# Finding a target density of states near the Fermi level among crystals that contain molybdenum

Among 8 crystals that contain molybdenum, we want one whose density of states near the Fermi level is 0.373 states/eV per atom, within 0.030 states/eV per atom. The density of states near the Fermi level is calculated for each candidate in turn, with BLYP in Quantum ESPRESSO. Structural relaxation was done separately and earlier, with r2SCAN. The mean atomic mass of each candidate is already known and is listed below.

```
candidate,structure,mean atomic mass (u)
TiIr3Ru3Mo,P4mm,128
TiMo3N2,Imm2,61
WMoO6,P4/mmm,47
TiNi3Ru3Mo,P4mm,78
MoSiGe,Fdd2,66
TiCo3Ru3Mo,P4mm,78
ReMoO6,P4/mmm,47
WMo3,P2/m,118
```

Earlier work on crystals that contain molybdenum gives a useful rule of thumb: higher mean atomic mass, mostly higher density of states near the Fermi level. That is what steers the next pick. For the first candidate, TiNi3Ru3Mo, the density of states near the Fermi level is 0.785 states/eV per atom. Since the value is too high, we try WMoO6, which has a lower mean atomic mass of 47 u. Result: 0.152 states/eV per atom. A straight line through the last two results puts the target at a mean atomic mass of about 58 u. Of the crystals left, TiMo3N2 comes nearest, at 61 u, and it gives 0.386 states/eV per atom. This crystal fits the requirement, which wraps up the search after three runs.